Search over strain along the line at right angles to a shortest lattice vector under uniaxial stress for Ge2TeSe (single layer). Goal: minimum direct gap 0.788 eV ± 0.004 eV. Each run uses LDA in GPAW. Structures: relaxed with r2SCAN+rVV10 prior to these calculations. The available settings are limited to -2, -1, 0, +1 and +2 %.

At 0 % the result is 0.735 eV. This is below the target. To find which way to go, a second run follows at -2 %. It gives 0.708 eV. The last change took the value away from the target. At +2 %, on the other side, the result is 0.790 eV. The target is 0.788 eV, and this result is within tolerance. The search ends after three runs.